This entry searches 13 crystals that contain carbon for an elastic constant C44 of 140.6 GPa. A deviation of 6.0 GPa is accepted. Each candidate is calculated in turn with PET-OMAD-S in UPET. The formation energy of every candidate is known from earlier calculations. It is listed below.

<table>
<tr><th>candidate</th><th>structure</th><th>formation energy (eV/atom)</th></tr>
<tr><td>Si4GeCN8</td><td>R3m</td><td>−0.493</td></tr>
<tr><td>Hf2TiC3</td><td>P-3m1</td><td>−0.949</td></tr>
<tr><td>Zr3Hf3Al6C10</td><td>P3m1</td><td>−0.613</td></tr>
<tr><td>TiAlC2</td><td>P4/mmm</td><td>−0.118</td></tr>
<tr><td>HfTiNbC3</td><td>I4mm</td><td>−0.866</td></tr>
<tr><td>Si5Ge4Sn3C4</td><td>P3m1</td><td>0.458</td></tr>
<tr><td>HfSiC2</td><td>P-4m2</td><td>0.010</td></tr>
<tr><td>Sr6TeCN2</td><td>P4/mmm</td><td>−0.424</td></tr>
<tr><td>Hf3Nb2CN4</td><td>R-3m</td><td>−1.546</td></tr>
<tr><td>Al2CuGeC</td><td>P3m1</td><td>0.256</td></tr>
<tr><td>AlW2C</td><td>R-3m</td><td>0.014</td></tr>
<tr><td>HfTa4C5</td><td>R-3m</td><td>−0.781</td></tr>
<tr><td>SnC3</td><td>P-4m2</td><td>1.387</td></tr>
</table>

Among crystals that contain carbon, a higher formation energy mostly goes with a lower elastic constant C44. This rule comes from earlier results. It is used to pick the next candidate.

The search starts with Al2CuGeC. The result is 26.1 GPa. This is below the target. The next candidate should have a lower formation energy. The choice is HfTiNbC3 (−0.866 eV/atom), which gives 136.8 GPa. The crystal matches the target within the tolerance. No further candidates are needed.